## Candidates among crystals of space group Cm with a prescribed bulk modulus

Among 13 crystals of space group Cm, a crystal with a bulk modulus of 206.3 GPa, within 6.0 GPa, is sought. Calculations with PET-OMAD-S+D3(BJ) in UPET 0.3.1 are carried out for one candidate after another.

Listed below, for each candidate, is the volume per atom as obtained in earlier calculations.

| candidate | volume per atom (Å³) |
|---|---|
| YSc4InN6 | 11.63 |
| AlGa7As5P3 | 21.09 |
| Mo4TeSe4S3 | 18.35 |
| Na2Li2VInO6 | 13.76 |
| Ga2In2SbAsP2 | 24.59 |
| Si5SnC6 | 11.00 |
| Al2GaIn3Sb6 | 30.55 |
| W5Se4S6 | 17.50 |
| Al3Ga2InAs3P3 | 21.69 |
| Na4VInO6 | 14.29 |
| Al5GaSb2P4 | 22.26 |
| Mg2ZnSi3N6 | 10.49 |
| Bi2Sb2Te2Se3S | 26.81 |

The choice was guided by earlier results for crystals of space group Cm, in which the bulk modulus is mostly lower where the volume per atom is larger. The first candidate is Al5GaSb2P4, and its bulk modulus comes out as 72.9 GPa. With the result too low, Si5SnC6 is taken next, as its volume per atom of 11.00 Å³ is smaller. It gives 203.5 GPa. The target 206.3 GPa is thereby met, so this crystal was taken as the one looked for.